**Tuning the density of Zr4CN3 (Pm-3m) by biaxial strain in the (001) plane**

We want the biaxial strain in the (001) plane at which Zr4CN3 (Pm-3m) has a density of 7.047 g/cm³, to within 0.030 g/cm³. The runs below use PET-MAD-S 1.6 in UPET. For this question, the choice is limited to -4.5, -3, -1.5 and 0 %, since those are the only settings at which runs are possible.

At -1.5 %, the result is 7.212 g/cm³. At this point the result is too high. It is known that stretching a crystal usually lowers its density. Following that, the next run uses 0 %, and the value there is 7.029 g/cm³.

This is acceptably close to the target of 7.047 g/cm³, so the search is complete. By interpolation between the runs, the value would hit 7.047 g/cm³ exactly at roughly -0.15 %.